Search over 10 films with (010) faces for an ionisation energy of 5.2 eV, to within 0.1 eV. Calculations: r2SCAN in GPAW 26.7.0, one crystal at a time.

Earlier calculations already give the band gap of every candidate. Listed below.

| candidate | crystal structure | film | band gap (eV) |
|---|---|---|---|
| Al3InN4(010) | Cm | 8.0 Å | 2.0 |
| ZnBeHgTe3(010) | Cm | 6.4 Å | 1.9 |
| ZnHg2Te3(010) | Imm2 | 6.9 Å | 1.3 |
| PbF2(010) | Pnma | 7.7 Å | 4.9 |
| ScAlN2(010) | Cm | 10.1 Å | 2.9 |
| Si2Ge3Sn(010) | Imm2 | 12.1 Å, H-capped | 0.8 |
| BaCSNCl(010) | P2_1/m | 9.3 Å | 4.5 |
| SiSn(010) | Imm2 | 11.1 Å, H-capped | 0.9 |
| Cu2GeS3(010) | Cc | 16.7 Å | 0.7 |
| CaH2(010) | Pnma | 5.3 Å | 3.9 |

For films with (010) faces, a larger band gap has mostly gone with a higher ionisation energy in earlier results. This guides the choice here.

1. The first crystal calculated is ZnBeHgTe3(010), giving 5.4 eV.
2. Result above target. Next candidate ZnHg2Te3(010), whose band gap of 1.3 eV is smaller. It gives 5.2 eV.

This is the crystal sought (target 5.2 eV). Search stopped after two runs.